# Volume per atom of Al2NiRu (P4/mmm) as a function of strain along [001] under uniaxial stress

For Al2NiRu (P4/mmm), we look for the strain along [001] under uniaxial stress that gives a volume per atom of 13.038 Å³ within 0.009 Å³. The volume per atom is calculated with PET-OMat-S, using UPET 0.3.1. The available settings are 0, +1.2, +2.4 and +3.6 %. Values between them cannot be run.

The first setting tried is 0 %, which gives 12.864 Å³. At this point the result is too low. It is known that stretching a crystal usually gives it more volume. Applying this, the next setting is +1.2 %, and the run gives 12.928 Å³. A linear estimate from the last two runs puts the target near +3.3 %. We use the closest available setting, +3.6 %. It gives 13.043 Å³. The value is close enough to the target of 13.038 Å³, so no further run is needed.